# Finding the biaxial strain in the (010) plane at which ZrHfSi2 (Pmc2_1) has the desired density

The task is to find the biaxial strain in the (010) plane that gives ZrHfSi2 (Pmc2_1) a density of 7.640 g/cm³ within 0.010 g/cm³. Each run is a SevenNet-l3i5 calculation in SevenNet 0.13.0. Runs are restricted to the following settings: -0.8, 0, +0.8 and +1.6 %.

A first calculation at 0 % returns 7.726 g/cm³. So far the value is too high. The next setting follows from the fact that stretching a crystal usually lowers its density, which points to +0.8 %. Its result is 7.646 g/cm³. With this result inside the tolerance, the search is complete after two runs.